## Substitution energy search among point defects in crystals that contain cobalt

The substitution energy of 9 point defects in crystals that contain cobalt is calculated one by one with r2SCAN (unnamed code) until one reaches 0.47 eV within 0.05 eV. Known values of change in volume per atom from previous calculations, per candidate:

| candidate | crystal structure | defect | change in volume (%) |
|---|---|---|---|
| FeCo3 | P4/mmm | Ru-doped, cell of 32 atoms | 1.23 |
| TiCoSi | P-62m | Ga-doped, cell of 27 atoms | 0.78 |
| Co4NiSi10 | R-3m | Ga-doped, cell of 45 atoms | 0.52 |
| AlCo2Si2 | P-3m1 | Ga-doped, cell of 45 atoms | 0.61 |
| CoNiPt2Si4 | Pm | Fe-doped, cell of 32 atoms | −0.24 |
| NbAlCo2 | Heusler | Ni-doped, cell of 32 atoms | 0.36 |
| CoSi2 | fluorite | Cu-doped, cell of 24 atoms | 1.12 |
| Li2MnCoP2 | P-4m2 | Zn-doped, cell of 48 atoms | 0.60 |
| GaFeCo2 | Heusler | Al-doped, cell of 32 atoms | −0.07 |

Among point defects in crystals that contain cobalt, those with a larger change in volume per atom have mostly had a higher substitution energy in earlier results, so the search uses change in volume per atom as a guide.

First candidate: Zn-doped Li2MnCoP2. Substitution energy: 1.05 eV. Too high, so the search moves to a smaller change in volume per atom. Al-doped GaFeCo2, with −0.07 %, gives −0.56 eV. Linear estimate: change in volume per atom about 0.36 %. Closest remaining candidate Ni-doped NbAlCo2 (0.36 %): −0.05 eV. This is too low, so the next candidate has a larger change in volume per atom: Ga-doped Co4NiSi10, with 0.52 %. It gives 0.43 eV. Accepted as the crystal looked for. Total: four runs.